An effective electron mass of 0.629 mₑ, to within 0.020 mₑ, is sought among 11 crystals that contain sodium. Each candidate in turn is calculated with PBEsol in VASP 6.6.1. Earlier calculations provide the minimum direct gap of every candidate, as listed in the following table.

| candidate | structure | minimum direct gap (eV) |
|---|---|---|
| Na3SbO4 | I-43m | 2.36 |
| BaNa4S2Cl2 | P4/mmm | 2.36 |
| BaNaZrBiO6 | F-43m | 1.46 |
| Na2LuAgI6 | Fm-3m | 2.08 |
| Na4SnO3 | Cc | 1.99 |
| KNaHf4Bi2O12 | Pmm2 | 3.49 |
| NaLaZr2O6 | P4/mmm | 3.26 |
| NaHF2 | R-3m | 7.08 |
| CsNaGeF6 | F-43m | 5.84 |
| NaLi2Bi | Heusler | 0.54 |
| NaGaTeS | R3m | 0.85 |

Previous work on crystals that contain sodium shows that a larger minimum direct gap usually goes with a larger effective electron mass. Within crystals that contain sodium, this serves as a guide when choosing which candidate to calculate.

The first calculation, for NaGaTeS, yields 0.120 mₑ. That falls short, so the next candidate is KNaHf4Bi2O12, with a larger minimum direct gap of 3.49 eV. The calculation gives 0.517 mₑ. The value is too low. A crystal with a larger minimum direct gap is taken next, CsNaGeF6 (5.84 eV), and gives 0.639 mₑ. The crystal sought has therefore been found, after three runs.